ZrAl3 (I4/mmm): the pressure needed for a wanted melting point

Using r2SCAN in VASP, I look for the pressure at which ZrAl3 (I4/mmm) reaches a melting point of 2263.27 K, within 20.00 K. Melting points come from a machine-learned potential, with a correction to r2SCAN. Runs are available at 0, 2, 4, 6 and 8 GPa and at no other settings.

Starting at 0 GPa, I get 1898.05 K. My first run used the setting at one end of the range, and its result came out too low. That leaves only settings on one side, so I ran 2 GPa next, which gives 2005.11 K. A linear estimate from the two latest runs gives about 6.8 GPa. The closest setting I can use is 6 GPa. It gives 2182.07 K. The linear estimate from the last two runs is about 7.8 GPa. I run the closest setting, 8 GPa, and get 2272.03 K. This result lies within the tolerance of the target, and I stop after four runs.